Target minimum direct gap among crystals that contain nitrogen

The aim is to find, among 8 crystals that contain nitrogen, a crystal whose minimum direct gap is 1.9 eV within 0.1 eV. Each candidate is calculated in turn with PBEsol in Quantum ESPRESSO. Earlier calculations provide the mean nearest-neighbour distance for every candidate. The following table collects these values.

```
candidate          mean nearest-neighbour distance (Å)
B4PN3 (Pm)                                      1.6233
B2PN (I-42d)                                    1.7052
Ca3PN (Pm-3m)                                   2.5245
SiGe2CN4O2 (P1)                                 1.5802
Sc4GaInN6 (Pm)                                  2.1968
ScAl2In3N6 (P31m)                               1.9827
ScGaB2N4 (Amm2)                                 1.7156
InAlN2 (P2/m)                                   2.1423
```

Earlier results for crystals that contain nitrogen show that those with a larger mean nearest-neighbour distance mostly have a smaller minimum direct gap. This guides the choice among the candidates. For B2PN, the first candidate, the minimum direct gap is 2.2 eV. This result is too high, so the next candidate should have a larger mean nearest-neighbour distance. It is ScGaB2N4, with a mean nearest-neighbour distance of 1.7156 Å, and gives 2.0 eV. This value is within the tolerance. The search ends with this crystal, after two runs.